Goal: find the pressure at which Na2Cd3Te4 (P-43m) has a band gap of 1.211 eV within 0.006 eV, using PBE+D3(BJ) calculations in SIESTA 5.4.2. At settings other than 0, 0.5, 1 and 1.5 GPa, no runs can be done.

First run: 0 GPa, giving 1.101 eV. Starting from an extreme setting gave a value that was too low. That leaves settings on one side only, and 1 GPa comes next, with a result of 1.177 eV. By a linear estimate, the target lies at about 1.45 GPa. Running at the nearest setting, 1.5 GPa, yields 1.212 eV. The target of 1.211 eV is met within the tolerance, and the search is complete after three runs.

Run log, in chronological order:

```
pressure (GPa)  band gap (eV)
0                       1.101
1                       1.177
1.5                     1.212
```